Using PBEsol in VASP, we went through 8 crystals of three elements one candidate at a time, looking for one with an effective electron mass of 1.559 mₑ, within 0.030 mₑ.

The band gap of each candidate is known from earlier calculations and is listed below.

```
candidate,structure,band gap (eV)
CdPb3F8,Pm-3m,4.101
MgTiN2,I-42d,2.222
ScAl3O6,Pm,3.270
LiSbTe2,Fd-3m,0.901
Ga4As3P,Amm2,0.701
AlSbO4,P3_221,2.640
NaCuCl2,Amm2,0.684
ScGaN2,Pmc2_1,2.450
```

We are guided by earlier results for crystals of three elements, in which a larger band gap mostly came with a larger effective electron mass.

1. Calculating Ga4As3P first, we find an effective electron mass of 0.047 mₑ.
2. Since the value is too low, the next candidate should have a larger band gap. We chose CdPb3F8, with 4.101 eV, and found 1.540 mₑ.

This is close enough to 1.559 mₑ to satisfy the tolerance, and we take this crystal as the result.